Target maximum zone-centre phonon frequency without LO shift for SrGaSiH (P3m1) and the biaxial strain in the (10-10) plane that gets there

For SrGaSiH (P3m1), at which biaxial strain in the (10-10) plane does the maximum zone-centre phonon frequency without LO shift come to 1165.38 cm⁻¹ within 3.00 cm⁻¹? This is settled by HSE06 calculations in VASP 6.6.1. Runs can only be done at -2.4, -1.2, 0, +1.2 and +2.4 %. Nothing in between is available.

We begin at 0 %, which gives 1151.47 cm⁻¹.

The value is below the target. With only one point the direction is unknown, so we try −1.2 %, which gives 1166.80 cm⁻¹.

That is within the tolerance of the target, so the search stops here after two runs.

Between the runs, an interpolation puts the exact value of 1165.38 cm⁻¹ at about −1.09 %.